Calculations with GLLB-SC in GPAW search 11 crystals of space group Pmm2 that contain sulfur for a band gap of 4.874 eV, within 0.100 eV, one candidate at a time. The structures we use had previously been relaxed with a different method, PBEsol. The following table gives the known mean atomic mass of all candidates.

| candidate | mean atomic mass (u) |
|---|---|
| MgZnSeS | 50.2 |
| Zn6Te2SeS3 | 68.6 |
| ZnCdSeS | 72.2 |
| Mg3ZnSeS3 | 39.2 |
| Mg3CdTe2SeS | 68.9 |
| Zn4TeSe2S | 72.4 |
| MgZr2PbS6 | 60.6 |
| Cd3TeSeS | 96.0 |
| BeCd2HgS4 | 70.3 |
| Cd6Te2SeS3 | 92.1 |
| Mg3CdSeS3 | 45.1 |

For crystals of space group Pmm2 that contain sulfur, earlier results link a higher mean atomic mass to a smaller band gap in most cases, and the search relies on this link. First in line is MgZnSeS, with a calculated band gap of 3.752 eV. Since the value is too low, the search moves to Mg3ZnSeS3, whose mean atomic mass is lower at 39.2 u. Its result is 4.819 eV. This matches the target of 4.874 eV, and the search stops after two runs.